Search among crystals with the cubic perovskite structure by maximum zone-centre phonon frequency without LO shift

Which of 17 crystals with the cubic perovskite structure has a maximum zone-centre phonon frequency without LO shift of 526.2 cm⁻¹, within 20.0 cm⁻¹? The maximum zone-centre phonon frequency without LO shift is calculated for one candidate at a time with PBEsol in Quantum ESPRESSO 7.5. Earlier calculations give the following values of bulk modulus for the candidates.

| candidate | bulk modulus (GPa) |
|---|---|
| CaWO3 | 216.96 |
| MoPbO3 | 209.32 |
| SrTiO3 | 184.42 |
| SrHfS3 | 82.39 |
| CsHgBr3 | 29.06 |
| CsCdF3 | 62.47 |
| CsPbF3 | 44.73 |
| CsCdCl3 | 35.52 |
| KNbO3 | 192.23 |
| NaZnF3 | 81.82 |
| RbZnF3 | 79.29 |
| LiCdCl3 | 36.09 |
| SrMoO3 | 203.29 |
| CsCaBr3 | 22.45 |
| BaSiO3 | 200.71 |
| KMgF3 | 73.01 |
| CsCdBr3 | 29.58 |

Earlier results for crystals with the cubic perovskite structure show that those with a higher bulk modulus mostly also have a higher maximum zone-centre phonon frequency without LO shift. This guides the choice of candidates.

A first calculation, for MoPbO3, yields a maximum zone-centre phonon frequency without LO shift of 583.5 cm⁻¹. Since the result is too high, the next candidate has a lower bulk modulus. SrTiO3, with 184.42 GPa, gives 534.5 cm⁻¹. With this crystal found, the search is complete after two runs.